The volume per atom of TiW (Cmmm) as a function of biaxial strain in the (010) plane, and where it hits the target

At which biaxial strain in the (010) plane does the volume per atom of TiW (Cmmm) reach 16.119 Å³, within 0.030 Å³? We answer this with PBE calculations in VASP. We can only run the calculations at -0.8, 0, +0.8 and +1.6 %.

We start at 0 % and get 16.170 Å³. The current value is too high. From physics, stretching a crystal usually gives it more volume. That points us to -0.8 %, and the run gives 16.030 Å³. No setting meets the tolerance. The target 16.119 Å³ falls between -0.8 % and 0 %, two neighbouring settings, and the closer of the two is 0 % at 16.170 Å³. Interpolating linearly between them gives about -0.29 %.